Finding the strain along [1-100] under uniaxial stress that gives GeBi4Te7 (P-3m1) the volume per atom I want

The aim is to locate the strain along [1-100] under uniaxial stress for which the volume per atom of GeBi4Te7 (P-3m1) comes to 34.459 Å³ within 0.010 Å³, using rVV10 in Quantum ESPRESSO. We can run the calculation at -2.25, -1.5, -0.75 and 0 % and at no other setting.

The first run, at 0 %, gives 34.639 Å³. The value so far is too high, and since stretching a crystal usually gives it more volume, the next setting to try is -1.5 %, which gives 34.453 Å³. That is within the tolerance of the target, so the search stops here.